At which biaxial strain in the (001) plane does the band gap of LiInO2 (I4_1/amd) reach 3.59 eV, within 0.01 eV? We answer this with GLLB-SC calculations in GPAW. Before these calculations, all structures were relaxed with PBEsol. We can run calculations at -3.6, -2.4, -1.2 and 0 %, and at no other settings.

The first run, at 0 %, gives 3.80 eV.

With the first run already at an end of the range and its value too high, there was just one direction left to go. Moving that way to -1.2 % gave 3.73 eV.

A linear estimate from the last two results puts the target near -3.6 %. We therefore run at -3.6 %, the closest available setting, and obtain 3.59 eV.

This meets the tolerance, and the search ends here, having taken three runs in total.